The target is a mean nearest-neighbour distance of 1.905 Å, with a tolerance of 0.020 Å. There are 9 crystals that contain antimony to choose from. We calculate them one at a time, with SevenNet-l3i5+D3(BJ) in SevenNet. Here are the candidates with their mean atomic mass. These values are known in advance.

```
candidate,structure,mean atomic mass (u)
CaMg2Sb2,P-3m1,66.44
BiSb5Te9,Cm,131.08
Sb2Se3,C2/m,96.09
ScSbO4,I-4,38.45
BiSbTe2Se,Pm,132.98
Na2La2SbCl5,I4/mmm,62.28
SbAsP2,P1,64.66
Al3InSbAs3,Cm,67.79
Al5In3Sb4As4,Cm,79.13
```

Earlier work on crystals that contain antimony gives us a hint. If the mean atomic mass is higher, the mean nearest-neighbour distance is mostly larger as well. We follow this hint when choosing.

The first candidate is Al5In3Sb4As4. Its mean nearest-neighbour distance comes out as 2.544 Å. The result is above what we want. We turn to ScSbO4, which has a lower mean atomic mass of 38.45 u. Its calculation gives 1.898 Å. This crystal is the one we wanted. The search ends after two runs.